The question is which of 13 crystals of space group P3m1 reaches a minimum direct gap of 1.971 eV, give or take 0.060 eV. Each candidate gets its own PBE0@PBE calculation in GPAW. The geometries come from an earlier relaxation with r2SCAN.

What we do know up front is the mean atomic mass of every candidate:

| candidate | mean atomic mass (u) |
|---|---|
| Cd2HgS3 | 86.93 |
| AlIn2As3 | 80.23 |
| Al3SbAs2 | 58.76 |
| Mg3Zn2CdSe6 | 65.83 |
| Cd3TeSe2 | 103.80 |
| Al5Ga3As8 | 58.97 |
| Zn3Pb3Te5Se | 127.89 |
| AlIn2P3 | 58.26 |
| Cd2TeSe | 107.85 |
| SiGe7 | 67.06 |
| GeC | 42.32 |
| GeSn2Te2Se | 107.37 |
| Al2GaAs3 | 58.08 |

Looking at earlier results for crystals of space group P3m1, we see that a higher mean atomic mass usually comes with a smaller minimum direct gap. That tells us where to look. First up is Cd3TeSe2: 1.504 eV. This is too low. A crystal with a lower mean atomic mass is next. This is Cd2HgS3, with a mean atomic mass of 86.93 u. It gives 1.975 eV. This one meets the target of 1.971 eV within the tolerance, which makes it the crystal we were after.